**Finding a crystal with a given density among crystals that contain oxygen**

We searched 10 crystals that contain oxygen for one with a density of 5.45 g/cm³, within 0.20 g/cm³, computing the density of each candidate in turn with PBE in VASP 6.6.1.

We already had the mean atomic mass of each candidate, listed here.

\begin{tabular}{lrr}
\hline
candidate & structure & mean atomic mass (u) \\
\hline
KBe2BO3F2 & R32 & 17 \\
Zr2TiPb3O9 & P3m1 & 66 \\
Zr2SiGeO8 & R3m & 34 \\
Zn2Al2GaInO8 & Pm & 36 \\
LiTaO3 & R-3c & 47 \\
Li3FeNi3O8 & R-3m & 25 \\
ZnBeO2 & Cm & 27 \\
AlPO4 & P3\_121 & 20 \\
ScInO3 & R32 & 42 \\
LaCoSeO2 & Pmm2 & 62 \\
\hline
\end{tabular}

Among crystals that contain oxygen, a higher mean atomic mass has mostly gone with a higher density in earlier results, and this guides which candidate to try. We started with ZnBeO2, which gives 4.71 g/cm³. The value is below the target, and the next candidate therefore has a higher mean atomic mass. For Zr2SiGeO8, with 34 u, the result is 2.28 g/cm³. The outcome for Zr2SiGeO8 runs against the rule of thumb, showing that the mean atomic mass does not account for everything. The search continued. Since the result is too low, we chose LaCoSeO2, whose mean atomic mass is higher at 62 u, and obtained 6.33 g/cm³. This is too high, so we turned to a crystal with a lower mean atomic mass: LiTaO3, whose mean atomic mass is 47 u, gives 7.19 g/cm³. With LiTaO3 the value moved the wrong way, so the mean atomic mass is not the only factor at work, and we carried on with the remaining candidates. Since the result is too high, we chose Zn2Al2GaInO8, whose mean atomic mass is lower at 36 u, and obtained 5.34 g/cm³. This lies within the tolerance around the target of 5.45 g/cm³, so this crystal is the one sought, found after five runs.